# Searching films that contain boron for a wanted minimum direct gap

Among 11 films that contain boron, the aim is one with a minimum direct gap of 0.987 eV, within 0.040 eV. Candidates are calculated one after another with LDA in VASP. Previous calculations provide the mean nearest-neighbour distance for all candidates, as follows:

```
candidate       crystal structure                   film  mean nearest-neighbour distance (Å)
B3SbAsP(11-20)               P3m1                  3.4 Å                                 1.94
B2PN(11-20)                   R3m                  5.8 Å                                 1.56
Al3BAs4(11-20)                R3m                  9.6 Å                                 2.28
B3SbAs2(100)                 Imm2                  3.5 Å                                 2.00
InBAs2(11-20)                 R3m                  3.8 Å                                 2.13
BP(110)               zinc blende                  6.4 Å                                 1.90
InBP2(11-20)                  R3m                  5.4 Å                                 2.06
Ga3B2N5(110)                    –  8 Å, B at the surface                                 1.70
BN(110)               zinc blende                  5.1 Å                                 1.47
GaB2AsN2(010)                  Cm                  7.5 Å                                 1.67
B3PN2(100)                   Imm2                  6.9 Å                                 1.59
```

Earlier results for films that contain boron point to a rule that holds for most of them: a larger mean nearest-neighbour distance goes with a smaller minimum direct gap. The candidates were picked on that basis.

First candidate: InBP2(11-20), giving 0.455 eV. The result is below the target, so I took BP(110), with a smaller mean nearest-neighbour distance of 1.90 Å. It gives 1.405 eV. Since the value is too high, the next choice is B3SbAs2(100), whose mean nearest-neighbour distance is larger at 2.00 Å. The result is 1.304 eV. No crystal was found. Given the results so far and the rule that set the order of the search, the window for the mean nearest-neighbour distance is 2.00 Å to 2.06 Å. None of the remaining candidates lies in that window. The closest result: B3SbAs2(100), with 1.304 eV.